Among 9 crystals that contain cadmium, we look for a formation energy of −0.4525 eV/atom, within 0.0500 eV/atom. One candidate at a time, vdW-DF-C09 calculations in SIESTA give the formation energy. We start from the mean atomic mass, already known for all candidates:

```
candidate  structure  mean atomic mass (u)
CdH2O2         P-3m1                 29.28
Cd3Sn5O8        Fmm2                 66.17
Cd4HgTe5          Cm                128.82
Cd4HgS5           Cm                 81.05
HfCdMoO6        P312                 53.65
Cd7Ag          Fm-3m                111.84
Zn5CdO6         P3m1                 44.61
CdS             Cmcm                 72.23
CdSn5O6         P4mm                 66.83
```

Earlier results for crystals that contain cadmium show that those with a higher mean atomic mass mostly have a higher formation energy. We use this to guide the choice.

For Cd3Sn5O8, the first candidate, we get −1.1857 eV/atom. We need a higher result, so we take Cd7Ag, with a higher mean atomic mass of 111.84 u. The calculation gives −0.0015 eV/atom. The result is too high. Next comes Cd4HgS5, whose mean atomic mass is lower at 81.05 u, and it yields −0.7260 eV/atom. After three runs, no remaining candidate has a mean atomic mass between 81.05 u and 111.84 u, which is where the results and the search rule put the wanted crystal. The closest result comes from Cd4HgS5, with −0.7260 eV/atom.